A crystal of required effective electron mass, sought among crystals of space group Pmm2

Candidates are drawn from 11 crystals of space group Pmm2, and for each in turn the effective electron mass is calculated with PBEsol in VASP. The aim is a value of 0.09 mₑ, within 0.02 mₑ.

The following table gives, for each candidate, the minimum direct gap as found in earlier calculations.

```
candidate    minimum direct gap (eV)
Mg2Cd4Te5Se                     1.05
BaCaAsI                         0.94
Ba2SrHf3O9                      3.80
Hf3GeO8                         2.08
Ca2LaTaO6                       2.59
AlCuSeS                         1.03
Mg2HfTiO6                       2.90
NaLaHf2O6                       3.85
Ba2LaNbO6                       2.79
CaSn2PbO6                       2.23
MgZn5Te6                        1.34
```

In earlier results for crystals of space group Pmm2, those with a larger minimum direct gap have mostly shown a larger effective electron mass. The search makes use of this.

1. Ca2LaTaO6 is taken first. Its effective electron mass is 0.59 mₑ.
2. With the result above the target, MgZn5Te6 follows, having a minimum direct gap of 1.34 eV, which is smaller. Its result is 0.10 mₑ.

The result falls within the tolerance of the target, so this is the crystal being sought.